Calculations with PBEsol in VASP are performed on one candidate at a time to find which of 11 films that contain magnesium has a band gap of 0.439 eV, within 0.080 eV.

As a starting point, the mean nearest-neighbour distance of each candidate, as determined in earlier calculations, is shown below.

```
candidate          crystal structure    film  mean nearest-neighbour distance (Å)
MgAl2AgAu2(10-10)              P-3m1   7.8 Å                               2.6097
Li2MgTl(110)                 Heusler   4.7 Å                               2.9493
MgCd3Te2S2(11-20)                R3m   8.7 Å                               2.5663
Mg2Zn2SeS3(11-20)               P3m1   5.9 Å                               2.3317
MgGeAs2(110)                   I-42d   6.3 Å                               2.4453
Mg2Ag(001)                    I4/mmm  10.1 Å                               2.8125
MgCdS2(110)                   P4/mmm  15.9 Å                               2.6112
MgAl(10-10)                     R-3m   5.3 Å                               2.7919
Mg2Ge(111)              antifluorite  11.0 Å                               2.7157
Mg3TeSeS(100)                   Imm2   6.4 Å                               2.5092
LiMgSn(110)             half-Heusler  11.2 Å                               2.7990
```

The choice of candidates was guided by earlier results for films that contain magnesium, according to which those with a larger mean nearest-neighbour distance mostly show a smaller band gap.

1. The search is begun with Mg3TeSeS(100), giving 2.099 eV.
2. The value is too high, and Mg2Ag(001), having a larger mean nearest-neighbour distance of 2.8125 Å, is therefore examined. It gives 0.000 eV.
3. From a straight line through the last two points, the target is expected near a mean nearest-neighbour distance of 2.7491 Å. Among those remaining, Mg2Ge(111) (2.7157 Å) is nearest, and its calculation gives 0.472 eV.

This crystal meets the target within the tolerance and is thus the one being looked for.